Question: which of 14 films with (010) faces reaches an electron affinity of 3.32 eV, within 0.10 eV? I compute candidates one by one using PBE+D3 in SIESTA. Structures had been relaxed with PBEsol prior to these runs.

The table below lists the band gap of every candidate, taken from earlier calculations.

<table>
<tr><th>candidate</th><th>crystal structure</th><th>film</th><th>band gap (eV)</th></tr>
<tr><td>Mg4CdO5(010)</td><td>Immm</td><td>8.7 Å</td><td>2.3</td></tr>
<tr><td>GaIn2As2P(010)</td><td>Imm2</td><td>6.2 Å</td><td>0.2</td></tr>
<tr><td>Ga5InP6(010)</td><td>Cm</td><td>17.5 Å</td><td>1.0</td></tr>
<tr><td>LaBO3(010)</td><td>Pnma</td><td>10.2 Å</td><td>3.9</td></tr>
<tr><td>SiO2(010)</td><td>Cc</td><td>13.1 Å</td><td>1.5</td></tr>
<tr><td>MgZn2Cd2Te5(010)</td><td>Imm2</td><td>8.9 Å</td><td>2.0</td></tr>
<tr><td>Na2Ag3Cl5(010)</td><td>C2/m</td><td>7.9 Å</td><td>2.2</td></tr>
<tr><td>Si2GeN4(010)</td><td>P2_1/m</td><td>4.4 Å</td><td>0.7</td></tr>
<tr><td>MgZn3SeS3(010)</td><td>Cm</td><td>7.8 Å</td><td>3.0</td></tr>
<tr><td>Ga2InSb2P(010)</td><td>Imm2</td><td>4.3 Å</td><td>0.3</td></tr>
<tr><td>Rb2S(010)</td><td>Pnma</td><td>10.1 Å</td><td>1.9</td></tr>
<tr><td>AlIn2SbAs2(010)</td><td>Imm2</td><td>8.6 Å</td><td>0.8</td></tr>
<tr><td>Li2ZnGeO4(010)</td><td>C2/m</td><td>5.8 Å</td><td>2.8</td></tr>
<tr><td>SbPO4(010)</td><td>P2_1/m</td><td>18.2 Å</td><td>3.6</td></tr>
</table>

I rely on a trend from earlier results for films with (010) faces: those whose band gap is larger mostly have an electron affinity that is smaller.

The first candidate is GaIn2As2P(010), and its electron affinity comes out as 4.58 eV. Too high. I pick SiO2(010), with a larger band gap of 1.5 eV, and get 4.96 eV. The result of SiO2(010) moved away from the target, against the rule of thumb, so the band gap is not all that counts. As the result lies above the target, Li2ZnGeO4(010) is chosen next for its larger band gap of 2.8 eV. It yields 3.41 eV. This crystal fits the requirement. Search complete.